Our question: among 13 crystals that contain selenium, which one has a density of 7.0 g/cm³, to within 0.1 g/cm³? Each candidate is calculated separately with PBE in VASP 6.6.1. Before starting, it helps to list what we already know: the mean atomic mass of every candidate.

```
candidate	structure	mean atomic mass (u)
YSe3	I4/mmm	81.45
Cd2Se3	P-6m2	92.35
In3Se	P4mm	105.86
InHgSe	P4/mmm	131.46
Ag3SnSe	P6/mmm	104.26
Cs2BeSe2	P6/mmm	86.55
In5Bi7Te5Se7	Cm	134.49
TiSb2Se2	P4/mmm	89.87
Ca2Se	I-4m2	53.04
NbSe2I	P6/mmm	94.44
NbSnSe4	P3m1	87.92
MgSe	zinc blende	51.64
Al3SiSe4	I4/mmm	53.11
```

When we look at earlier results for crystals that contain selenium, a higher mean atomic mass tends to go with a higher density. That gives us a sensible way to choose.

We start with In3Se. The calculation gives 6.7 g/cm³. To bring the value up toward the target, we try InHgSe, with a higher mean atomic mass of 131.46 u. The result is 6.4 g/cm³. The rule of thumb did not hold for InHgSe, whose result moved away from the target. Other things besides the mean atomic mass play a role, so the search goes on. We are below the target, so we go to In5Bi7Te5Se7, whose mean atomic mass of 134.49 u is higher. This gives 7.0 g/cm³. This lies within the tolerance, so the search ends with this crystal.